Selection from crystals that contain sodium by shear modulus

Which of 10 crystals that contain sodium has a shear modulus of 11.2 GPa, within 1.0 GPa? We calculate the shear modulus one candidate at a time with PBE in VASP.

Earlier calculations give the formation energy of each candidate:

| candidate | formation energy (eV/atom) |
|---|---|
| Na3I2Cl (P-3m1) | −1.50 |
| NaLiH4Cl2O2 (Cmcm) | −1.36 |
| NaMnF3 (cubic perovskite) | −2.44 |
| KNaLi2Se2 (P4mm) | −1.18 |
| Na3SI (Pm-3m) | −1.15 |
| CsNaAu2 (P4/mmm) | −0.25 |
| BaNa2MgN2O8 (P-3) | −1.24 |
| BaNaTiBiO6 (F-43m) | −2.05 |
| Na3Li2Cl5 (C2/m) | −1.82 |
| Na2ClF (P4/mmm) | −2.16 |

Guided by earlier results for crystals that contain sodium, in which the shear modulus is mostly lower where the formation energy is higher, the search proceeds accordingly.

The search begins with BaNa2MgN2O8. Its calculated shear modulus is 39.0 GPa. To lower the result, the search moves to a higher formation energy with CsNaAu2 (−0.25 eV/atom), which gives 9.3 GPa. The result falls short of the target. We turn to Na3SI, whose formation energy is lower at −1.15 eV/atom, and obtain 11.3 GPa. This crystal meets the target of 11.2 GPa within the tolerance, so the search stops here.